Finding the pressure that gives NiCu4Ag2 (I4mm) a chosen change in volume per atom

The question here is at which pressure the change in volume per atom of NiCu4Ag2 (I4mm) reaches −2.761 %, within 0.300 %. I answered it with PET-OMat-S calculations in UPET. Runs are possible only at the following settings: 4, 8, 12 and 16 GPa.

The first run, at 16 GPa, gives −9.237 %. The first result, taken at the outermost setting, was under the target. The search can only move one way from there, so 12 GPa followed, giving −7.398 %. A linear estimate from the last two runs puts the target near 1.9 GPa. The closest setting I can use is 4 GPa. The result there is −2.871 %. This value is close enough to −2.761 %. No further runs are needed.